Locating a target band gap among crystals that contain indium

One at a time, candidates from 10 crystals that contain indium are calculated with PBE0 in VASP until one shows a band gap of 0.4 eV, within 0.1 eV. The geometries come from an earlier relaxation with PBE.

For all candidates, the mean atomic mass is known beforehand. It is listed below.

```
candidate	mean atomic mass (u)
AlInO3 (R3c)	37.96
InF3 (R-3c)	42.95
AlIn2N3 (P3m1)	49.77
AlIn2P3 (P3m1)	58.26
AlIn2Sb3 (P3m1)	103.65
AlIn2Cu3O6 (C2/m)	45.27
In2CdO4 (spinel)	58.01
AlIn2As3 (P3m1)	80.23
Ga2InSb3 (P3m1)	103.26
In4AsP3 (Cc)	78.39
```

Since earlier results for crystals that contain indium mostly pair a higher mean atomic mass with a smaller band gap, the candidates are chosen accordingly. AlIn2N3 is taken first, with a result of 1.8 eV. Since the value is too high, AlIn2P3 is chosen next for its higher mean atomic mass of 58.26 u. It yields 2.5 eV. Against the rule of thumb, AlIn2P3 moved the value away from the target. The mean atomic mass alone does not decide the result, and the search continues. To bring the value down, a crystal with a higher mean atomic mass is needed. AlIn2As3, with 80.23 u, gives 1.4 eV. The last two results, joined by a straight line, point to a mean atomic mass of about 100.20 u. The next candidate is Ga2InSb3, whose mean atomic mass of 103.26 u comes closest, and it gives 0.4 eV. With this result the search is complete after four runs, and this crystal is the one sought.